# Finding the number of layers at which SnO (Pnma) reaches a target band gap

The task is to tune the number of layers for SnO (Pnma) until its band gap is 2.635 eV, give or take 0.050 eV. Each run is an HSE06 calculation in the unnamed code. The atomic positions and cells were first relaxed with rVV10. The setting is limited to a fixed set. It can take 1, 2, 3 and 4 layers, and nothing in between.

The search begins at 2 layers, where the value is 2.945 eV. The value is too high. We do not yet know the direction, so we try 4 layers. This gives 2.493 eV. The results at 2 layers and 4 layers bracket the target. We try 3 layers, which lies between them. The value is 2.652 eV. The result lies within the tolerance, so the search is over.